Target band gap of C (diamond) and the thickness of a hydrogen-capped film with (110) faces that yields it

The aim is to find the thickness of a hydrogen-capped film with (110) faces that brings the band gap of C (diamond) to 2.06 eV, within 0.02 eV. We answer this with PBE in VASP 6.6.1. The available settings are limited to 5.1, 8.8, 12.6 and 16.4 Å.

At 8.8 Å, the first calculation yields 2.12 eV. Since one run alone does not reveal the direction and the value is too high, we try 12.6 Å next and obtain 2.06 eV. This value is within the tolerance, which ends the search.